For 9 crystals that contain germanium, a longitudinal speed of sound of 6.90 km/s is sought, within 0.08 km/s. One candidate at a time is calculated, using MACE-MPA-0 in MACE 0.3.16.

For each candidate, volume per atom has already been calculated. The results are given in the table.

```
candidate            volume per atom (Å³)
Ti2SiGe (Pmc2_1)                    15.37
Si5Ge6Sn (Cm)                       22.76
ZnCd3Si2Ge2O12 (P1)                  9.92
HfSiGeN4 (Pm)                       13.25
Ge4TeS3 (Pm-3m)                     22.06
Si3Ge2SnC2 (Cm)                     16.19
ZrGeO4 (I-4m2)                      12.97
Zr2GeO6 (P-3m1)                     10.74
SiGe3O8 (P2/m)                       9.29
```

Earlier results are available for crystals that contain germanium. They show that those with a larger volume per atom mostly have a lower longitudinal speed of sound, and the candidates are chosen accordingly. The first choice is Zr2GeO6, with a result of 7.25 km/s. The result is too high. A larger volume per atom is therefore sought. ZrGeO4 is chosen (12.97 Å³), and it gives 6.95 km/s. The crystal sought has therefore been found.